**Tuning the maximum zone-centre phonon frequency without LO shift of ZrGeO4 (I4_1/a) by biaxial strain in the (001) plane**

For ZrGeO4 (I4_1/a), the biaxial strain in the (001) plane is sought at which the maximum zone-centre phonon frequency without LO shift equals 778 cm⁻¹ to within 2 cm⁻¹. The runs are done with PBEsol in the unnamed code. Runs are available only at -1.5, -0.75, 0, +0.75 and +1.5 %.

At 0 %, the first result is 766 cm⁻¹.

The value is below the target. To find the direction, a second run is made at +1.5 %, giving 742 cm⁻¹.

A straight line through the last two runs reaches the target at about -0.75 %. The nearest available setting, -0.75 %, gives 778 cm⁻¹.

This meets the target of 778 cm⁻¹ within the tolerance, and the search stops after three runs.